Calculations with r2SCAN in VASP serve to establish the biaxial strain in the (001) plane at which MgSc4ZnSe8 (F-43m) attains a volume per atom of 24.57 Å³, within 0.01 Å³. The available runs are restricted to the settings -0.5, 0, +0.5 and +1 %.

The initial run is made at +0.5 % and gives 24.48 Å³.

The last value was too low. Because stretching a crystal usually gives it more volume, the search continued at +1 %, where the value is 24.57 Å³.

This lies within the tolerance, and the search is complete after two runs.